Screening of crystals of space group P4mm for a given shear modulus

We sought the crystal among 16 crystals of space group P4mm whose shear modulus is 30.41 GPa, within 2.00 GPa. The shear modulus was calculated for one candidate at a time with SevenNet-0 in SevenNet 0.13.0. The following table reports, for each candidate, the mean nearest-neighbour distance obtained in earlier calculations.

| candidate | mean nearest-neighbour distance (Å) |
|---|---|
| Ti2Al3IrRu4 | 2.613 |
| ReMoO6 | 1.822 |
| Fe2Co3Ni3 | 2.479 |
| TiVCr2C2 | 1.951 |
| Fe2Co3Ni2Pt7 | 2.631 |
| TiAlCoCu | 2.518 |
| TaCuW2 | 2.681 |
| Mn2Co3Ni3 | 2.494 |
| Co2Cu4PdPt | 2.528 |
| MnAl4CoNi4 | 2.476 |
| SrCaCr2Bi4 | 3.127 |
| TiTaCr2C2 | 1.955 |
| ZrTi2Pb3O9 | 2.046 |
| MnAlInCu | 2.641 |
| NbAlCoIr | 2.543 |
| TiNbCr2C2 | 1.952 |

The search is guided by a trend seen in earlier results for crystals of space group P4mm. In these, a larger mean nearest-neighbour distance is mostly accompanied by a lower shear modulus. SrCaCr2Bi4 was calculated first and gave a shear modulus of 12.11 GPa. With the result below the target, we turned to TaCuW2, whose mean nearest-neighbour distance of 2.681 Å is smaller. It yielded 30.07 GPa. It is therefore the crystal that was looked for. The search required two runs.